For KTaO3 (cubic perovskite), the band gap should come to 2.093 eV, within 0.004 eV. Calculations with PBEsol in VASP determine the biaxial strain in the (001) plane needed. Calculations are available only at the following settings: -2, -1, 0, +1 and +2 %.

The search begins at −2 %, with a result of 2.120 eV. Starting at an extreme setting gave a value above the target. The remaining candidates therefore all lie on one side, and −1 % is tried next. The result is 2.102 eV.

The last step did not go far enough. At 0 % the result is 2.081 eV. The search ends without a match. Settings −1 % and 0 % are neighbours, and their results enclose the target of 2.093 eV, yet both miss the tolerance. Closest is −1 % at 2.102 eV. Linear interpolation places the target near −0.6 %.